The minimum direct gap across crystals that contain nitrogen and the search for a desired value

Calculations with VASP, using G0W0@PBE, are performed candidate by candidate in order to find which of 10 crystals that contain nitrogen has a minimum direct gap of 4.646 eV, within 0.100 eV. The geometries used here are those obtained from an earlier relaxation with PBEsol.

Each candidate's mean atomic mass is known from the outset and appears in the table that follows.

| candidate | structure | mean atomic mass (u) |
|---|---|---|
| TaNb3N4 | C2 | 64.5 |
| ZnSiN2 | R-3m | 30.4 |
| SiGeN2O | Cc | 28.9 |
| Y3AlN4 | P3m1 | 43.7 |
| InBN2 | Pmn2_1 | 38.4 |
| ScAl2GaN4 | P-42m | 28.1 |
| Sc2GaInN4 | P2/m | 41.3 |
| MgScGaSnN4 | Pm | 39.2 |
| YGa3N4 | P3m1 | 44.3 |
| ScBN2 | R3m | 20.9 |

Earlier results for crystals that contain nitrogen show that those with a higher mean atomic mass mostly have a smaller minimum direct gap, and this guides the choice of candidate.

First in line is Sc2GaInN4, with a calculated minimum direct gap of 3.016 eV.

To raise the result, a candidate with a lower mean atomic mass is needed, and ScAl2GaN4 (28.1 u) is calculated next, giving 4.602 eV.

ScAl2GaN4 meets the target with 4.602 eV, after two runs.